Screening crystals that contain tantalum for a specified elastic constant C11

The aim here is to identify, among 10 crystals that contain tantalum, a crystal whose elastic constant C11 equals 483.4 GPa within 10.0 GPa. Candidates are calculated one after another with PET-OMat-S in UPET 0.3.1.

The candidates, together with their formation energies from earlier calculations, are listed below.

```
candidate	formation energy (eV/atom)
TiTaAl2 (I4/mmm)	-0.3270
TiTaNbCo9 (P4mm)	-0.2200
Ta2CrCN2 (P-6m2)	-0.6118
HfTaC2 (P4/mmm)	-0.8517
TaCrN2 (R-3m)	-0.7118
TaNbSi2 (P4/mmm)	-0.1355
TaCr3CN3 (P3m1)	-0.4810
TaPt2Mo5 (P-4m2)	-0.1872
Zr2Ta3 (R-3m)	0.1300
TaNbCo4 (F-43m)	-0.1894
```

Among crystals that contain tantalum, a higher formation energy has in earlier results mostly gone together with a lower elastic constant C11. The search draws on this tendency. The first calculation, for TaCr3CN3, gives an elastic constant C11 of 450.9 GPa. To raise the result, the search moves to a lower formation energy, selecting Ta2CrCN2 (-0.6118 eV/atom). The value obtained is 485.1 GPa. This crystal is therefore the one sought, and the search ends.